Screening crystals of space group P2_1 for a chosen band gap

Out of 9 crystals of space group P2_1, which has a band gap of 6.30 eV, within 0.08 eV? I computed candidates one after another with PBEsol in Quantum ESPRESSO.

Here are the candidates with their formation energy, taken from earlier calculations:

| candidate | formation energy (eV/atom) |
|---|---|
| Al2CoPt | -0.704 |
| CrMoSi2 | -0.361 |
| GaAsP2Se6 | -0.072 |
| CoPtSiGe | -0.353 |
| SiCO4 | -1.870 |
| Al2CoCu | -0.374 |
| RhIrSb2Se2 | -0.532 |
| Fe2SbAsS2 | -0.517 |
| SnO2 | -1.306 |

Among crystals of space group P2_1, those with a higher formation energy have mostly had a smaller band gap in earlier results. That guides which candidate to try. Starting with RhIrSb2Se2: 0.75 eV. Fell short. Next, SiCO4, whose formation energy is lower at -1.870 eV/atom, gives 6.28 eV. It matches 6.30 eV, which ends the search after two runs.